Which of these 14 crystals that contain tungsten reaches a Young's modulus of 424.24 GPa, to within 10.00 GPa? Candidates were calculated one by one, PET-OMat-S in UPET.

Known formation energies from earlier calculations, per candidate:

| candidate | formation energy (eV/atom) |
|---|---|
| Zr2TaWN2 (P4mm) | -0.49 |
| Pt2WSi3 (Pmc2_1) | -0.50 |
| NbPtIrW5 (Pmm2) | -0.06 |
| Ta2PtWSi3Ge (Pm) | -0.17 |
| TaNb4W2Mo3 (Amm2) | -0.05 |
| TaW2N3 (R32) | -0.57 |
| HfWCN (P3m1) | -0.69 |
| TaW2MoC4 (Amm2) | -0.23 |
| NbAl10W (P312) | -0.19 |
| CrWP2 (P3m1) | -0.44 |
| FeW3 (Fm-3m) | 0.22 |
| Ga12W (Im-3) | 0.03 |
| MgWN2 (P6_3/mmc) | -0.96 |
| W4Si7Ge (Pm) | -0.27 |

Among crystals that contain tungsten, a higher formation energy has mostly gone with a lower Young's modulus in earlier results, so the search uses that.

The first run, for Ga12W, gives 63.12 GPa.

Too low, so next a crystal with a lower formation energy: HfWCN (-0.69 eV/atom), which gives 479.01 GPa.

A linear estimate through the last two runs gives about -0.60 eV/atom in formation energy. The closest candidate not yet run is TaW2N3, at -0.57 eV/atom. It gives 428.91 GPa.

This crystal meets the target within the tolerance. Total: three runs.